## On the strain along [100] under uniaxial stress required for a prescribed density of Se3Cl2 (P2_1/c)

For Se3Cl2 (P2_1/c), the strain along [100] under uniaxial stress is sought at which the density comes to 3.96 g/cm³, with a tolerance of 0.01 g/cm³. The runs are r2SCAN+D3(BJ) calculations performed in VASP. The set of settings at which runs are possible is limited to -2.4, -1.2, 0, +1.2 and +2.4 %.

A first calculation at 0 % gives 3.90 g/cm³. The current value is too low. It is known that stretching a crystal usually lowers its density. The search therefore moves to -1.2 %, which yields 3.93 g/cm³. From a linear estimate based on the last two runs, the target lies at about -2.4 %. The next run is therefore made at -2.4 %, the nearest available setting, and gives 3.96 g/cm³. The result is within the tolerance, so the search is complete after three runs.